Finding a target band gap among crystals of space group R-3 that contain oxygen

Finding which of the 9 crystals of space group R-3 that contain oxygen has a band gap of 4.8 eV, within 0.2 eV, meant calculating the candidates one after the other, which I did with HSE06 in VASP 6.6.1. Earlier calculations give the formation energy for every candidate, and I have collected these in the following table.

\begin{tabular}{lr}
\hline
candidate & formation energy (eV/atom) \\
\hline
VAuO3 & -1.41 \\
Ba2TaBiO6 & -2.62 \\
La2MgGeO6 & -3.01 \\
TiZnO3 & -2.57 \\
Ba2BiSbO6 & -2.10 \\
VCuO3 & -1.78 \\
BaBiO3 & -1.84 \\
VAgO3 & -1.72 \\
La2MgSiO6 & -3.33 \\
\hline
\end{tabular}

Among crystals of space group R-3 that contain oxygen, a higher formation energy has mostly gone with a smaller band gap in earlier results, which helped decide which candidate to try. The first candidate was La2MgGeO6, with a band gap of 6.1 eV. That is too high, so next I took a crystal with a higher formation energy: TiZnO3, whose formation energy is −2.57 eV/atom. It gave 4.8 eV. This is therefore the crystal the search was meant to find, reached after two runs.